**Selecting from crystals of two elements by density**

The task: find one of 17 crystals of two elements whose density is 4.861 g/cm³, within 0.500 g/cm³. We calculate candidates one by one with PBE in the unnamed code. The table gives the known mean atomic mass of each candidate.

| candidate | mean atomic mass (u) |
|---|---|
| B2C (I4/mmm) | 11.2 |
| Ba3Mn (Cu3Au type) | 116.7 |
| CoAu (R-3m) | 128.0 |
| AgAu (P4/mmm) | 152.4 |
| Sr3Y (Cu3Au type) | 87.9 |
| BP (P4_132) | 20.9 |
| Sb2S (P4/mmm) | 91.9 |
| PbS (P6_3/mmc) | 119.6 |
| NaH (P-3m1) | 12.0 |
| Be3Se4 (P-4m2) | 49.0 |
| Fe2I (P6/mmm) | 79.5 |
| H3C2 (R-3m) | 5.4 |
| NaAu (P6/mmm) | 110.0 |
| Si2Sn (R-3m) | 58.3 |
| WCl (R-3m) | 109.6 |
| WGe (Cmmm) | 128.2 |
| Ge4P (F-43m) | 64.3 |

We draw on earlier results for crystals of two elements. In these, a higher mean atomic mass mostly means a higher density. That steers the choice. Candidate one is Fe2I. The calculation gives 7.169 g/cm³. Above the target. Next comes Be3Se4, with a lower mean atomic mass of 49.0 u. It gives 4.073 g/cm³. A straight line through the two latest results points to a mean atomic mass near 56.8 u. The remaining candidate closest to this is Si2Sn (58.3 u). The calculation yields 4.928 g/cm³. This crystal meets the target. No further calculation is needed.